The aim is to find the isotropic strain that brings the pressure of Ag (fcc) to -9.7 GPa, to within 2.0 GPa. Calculations use PBEsol in the unnamed code. The available settings are -4.58, -3.66, +1.24 and +3.79 %, and runs are limited to these.

Starting at +1.24 %, the calculation yields -4.0 GPa. It is known that compressing the lattice raises the pressure. As the current value is too high, the search moves to +3.79 % and obtains -9.6 GPa. The target of -9.7 GPa is thus met within the tolerance after two runs.